### Identification of a crystal with a prescribed formation energy among crystals that contain iodine

Which of 15 crystals that contain iodine has a formation energy of -0.8258 eV/atom, to within 0.0400 eV/atom, is determined by calculating one candidate after another with rVV10 in VASP.

For each candidate, the mean nearest-neighbour distance has been obtained in earlier calculations. These values are collected in the table below.

| candidate | structure | mean nearest-neighbour distance (Å) |
|---|---|---|
| Tl2ICl | Amm2 | 3.17 |
| GeSn3I8 | R-3m | 3.15 |
| In2IN | P-6m2 | 2.63 |
| LuPbAsI2 | P-6m2 | 3.07 |
| In2ICl | Amm2 | 3.05 |
| ZnAl2P2I2 | R3m | 2.57 |
| InPbAsI2 | P-6m2 | 3.02 |
| Ag2ICl | Amm2 | 2.92 |
| Mn2PI | P3m1 | 2.42 |
| H3CI | P2_1/c | 1.31 |
| PbBiAsI2 | P-6m2 | 3.13 |
| TiAlI6 | R3 | 2.81 |
| ScPbAsI2 | P-6m2 | 3.02 |
| Ga2IN | P-6m2 | 2.47 |
| VMoI6 | P-31m | 2.79 |

In earlier results for crystals that contain iodine, the mean nearest-neighbour distance and the formation energy mostly change in opposite directions. This relation, limited to crystals that contain iodine, served as a guide in the search.

1. For PbBiAsI2, the first candidate, the formation energy is calculated to be -0.2620 eV/atom.
2. A crystal with a larger mean nearest-neighbour distance is required because the result lies above the target. Tl2ICl, with a mean nearest-neighbour distance of 3.17 Å, is calculated next and gives -0.9833 eV/atom.
3. This result is too low, so a crystal with a smaller mean nearest-neighbour distance is taken next: GeSn3I8, with a mean nearest-neighbour distance of 3.15 Å. It gives -0.8281 eV/atom.

This crystal is thus the one sought, and no further candidates were calculated. In total, three runs were made.